### Search among crystals of space group Cm for a specified band gap

Which of 12 crystals of space group Cm has a band gap of 1.144 eV, to within 0.050 eV? Candidates are calculated one after another with WC in FLEUR MaX-R8.1. The structural parameters on which these values rest were obtained in an earlier relaxation with PBEsol.

For all candidates, the mean atomic mass is available in advance, as shown below.

| candidate | mean atomic mass (u) |
|---|---|
| Al2Ga2SbAsP2 | 56.51 |
| Sc3Al2InN6 | 32.31 |
| HfTi3ZnAu | 97.41 |
| Al4Ni3 | 40.57 |
| MnHgTe2 | 127.68 |
| MnCdTe2 | 105.64 |
| Sc4AlInN6 | 33.81 |
| Hf2Ti2ZnAu | 119.18 |
| ZrTi3CrN5 | 35.69 |
| MnZnTe2 | 93.88 |
| NaLiAlCoO4 | 22.48 |
| NaLi7O4 | 11.30 |

Previous results for crystals of space group Cm suggest that the band gap is mostly smaller when the mean atomic mass is higher, and the candidates are chosen accordingly.

1. For the first candidate, Al2Ga2SbAsP2, the calculation yields 0.489 eV.
2. This lies below the target. With its lower mean atomic mass of 33.81 u, Sc4AlInN6 is calculated next and gives 0.787 eV.
3. Too low. The search turns to NaLiAlCoO4, whose mean atomic mass of 22.48 u is lower, and finds 1.185 eV.

The result is within the tolerance, and the search ends with this crystal.